Which of 10 cadmium-doped crystals has a substitution energy of 1.338 eV, within 0.200 eV? We calculate the substitution energy of one candidate at a time with PBEsol in Quantum ESPRESSO 7.5. Earlier calculations already give the change in volume per atom of each candidate, listed below.

| candidate | crystal structure | defect | change in volume (%) |
|---|---|---|---|
| TlS | I4/mcm | Cd-doped, cell of 32 atoms | −2.569 |
| Li3N | P6/mmm | Cd-doped, cell of 32 atoms | 4.810 |
| CuAu3 | P4/mmm | Cd-doped, cell of 32 atoms | 1.690 |
| LiNbS3 | R-3 | Cd-doped, cell of 30 atoms | 0.827 |
| Al3GaSbAs2P | Pm | Cd-doped, cell of 32 atoms | 0.645 |
| Zn3SeS2 | P3m1 | Cd-doped, cell of 36 atoms | 1.445 |
| Al3Ga2In3N8 | P3m1 | Cd-doped, cell of 48 atoms | 1.146 |
| MgPd5P | P4/mmm | Cd-doped, cell of 28 atoms | 0.657 |
| ScAlN2 | P-3m1 | Cd-doped, cell of 48 atoms | 2.078 |
| Li2AlGaO4 | C2/m | Cd-doped, cell of 32 atoms | 3.256 |

In earlier results for cadmium-doped crystals, candidates whose change in volume per atom is larger mostly have a substitution energy that is higher. This guides which one the search tries.

Cd-doped MgPd5P goes first, with a substitution energy of 0.957 eV.

The result falls short. The next candidate, Cd-doped Al3Ga2In3N8, has a larger change in volume per atom of 1.146 % and yields 3.163 eV.

The last two results, joined by a straight line, suggest a change in volume per atom of about 0.741 %. Among those left, Cd-doped LiNbS3 (0.827 %) fits best. Its result is 1.376 eV.

This is the crystal the search is after, found after three runs.